**Target density of HfSnSe2S2 (Pm) and the corresponding strain along [001] under uniaxial stress**

At what strain along [001] under uniaxial stress does HfSnSe2S2 (Pm) have a density of 5.98 g/cm³, within 0.01 g/cm³? This is determined by calculation, using PBE+D3(BJ) in VASP. Only the settings -1, 0, +1 and +2 % are available for calculation.

The initial run was made at 0 % and gave 6.01 g/cm³. Because stretching a crystal usually lowers its density, a value that is too high points towards +2 %. That setting is run next and yields 5.95 g/cm³. Drawing a straight line through the two most recent results puts the target near +1.0 %. At +1 %, the closest available setting, the result is 5.98 g/cm³. This meets the target of 5.98 g/cm³ within tolerance. The search is complete after three runs.

For reference, all runs are tabulated below in chronological order.

```
strain (%),density (g/cm³)
0,6.01
2,5.95
1,5.98
```